Search over biaxial strain in the (001) plane for SiGe5N8 (I-4). Target band gap: 2.48 eV ± 0.02 eV. Method r2SCAN, program VASP. We can compute at -1, 0, +1 and +2 %, and at no setting in between.

The starting run, at -1 %, yields 2.89 eV. Run one sat at the edge of the available settings and came out too high. With one side left to search, +1 % is next. Result: 2.63 eV. A straight line through the last two runs reaches the target near +2.2 %. Nearest available setting +2 % gives 2.48 eV. The target is met within tolerance after three runs. No further runs.